How the shear strain between [1-100] and [11-20] can be chosen to give ZnGeO3 (R3c) a set mean nearest-neighbour distance

For ZnGeO3 (R3c), we look for the shear strain between [1-100] and [11-20] that brings the mean nearest-neighbour distance to 1.914 Å, allowing a deviation of 0.001 Å, and we do so by running MACE-MPA-0 calculations in MACE. In answering this, we are restricted to the settings at which a run can be made, namely 0, +1.8, +3.6 and +5.4 %.

Starting at 0 %, we obtain 1.920 Å.

A value that is too high at an end of the range tells us which way to go, since settings exist on one side only. The next step is +1.8 %, and this run gives 1.917 Å.

Fitting a straight line to the last two points, we expect the target at about +3.6 %, so the next run is at +3.6 %, the nearest available setting. It yields 1.914 Å.

Since this is within the tolerance of the target, the search ends at this point.

All of the runs described above appear in the table below, which keeps them in the order in which they were made.

| strain (%) | mean nearest-neighbour distance (Å) |
|---|---|
| 0 | 1.920 |
| 1.8 | 1.917 |
| 3.6 | 1.914 |